Among 9 films with (010) faces, one was sought whose ionisation energy came to 4.95 eV, to within 0.10 eV. The candidates were calculated one by one with HSE06@PBE, using GPAW 26.7.0. Relaxation of the crystal structures had been carried out earlier, with PBE. Earlier calculations had already given the band gap for every candidate. These values are collected below.

| candidate | crystal structure | film | band gap (eV) |
|---|---|---|---|
| AlGa2As2P(010) | Imm2 | 12.0 Å | 1.639 |
| GaInAsP(010) | Cm | 8.2 Å | 1.891 |
| NbBiO4(010) | P2/c | 5.7 Å | 4.256 |
| ZrO2(010) | Pca2_1 | 10.2 Å | 5.019 |
| ZrHfO4(010) | Pmmn | 5.4 Å | 4.389 |
| Li2PdO2(010) | Immm | 7.6 Å | 2.769 |
| ZnSiN2(010) | Pna2_1 | 12.6 Å | 3.858 |
| Ge2Sn2Te3Se(010) | Cm | 8.6 Å | 1.028 |
| SiGe5(010) | Imm2 | 6.0 Å, H-capped | 1.876 |

Among films with (010) faces, a larger band gap had mostly gone with a higher ionisation energy in earlier results. The choice of candidates followed this trend.

The first crystal calculated was ZrO2(010). Its ionisation energy came out at 8.20 eV. Since the result was too high, the search moved to AlGa2As2P(010), a crystal with a smaller band gap of 1.639 eV. Its value was 5.52 eV. This was too high, so a crystal with a smaller band gap was taken next: Ge2Sn2Te3Se(010), whose band gap was 1.028 eV. It gave 4.83 eV. The search concluded after three runs without identifying the crystal. The interval from 1.028 eV to 1.639 eV was where its band gap should have fallen, as judged from the results and the rule that had directed the search. None of the untried candidates had a value in that range. The closest value recorded was 4.83 eV, belonging to Ge2Sn2Te3Se(010).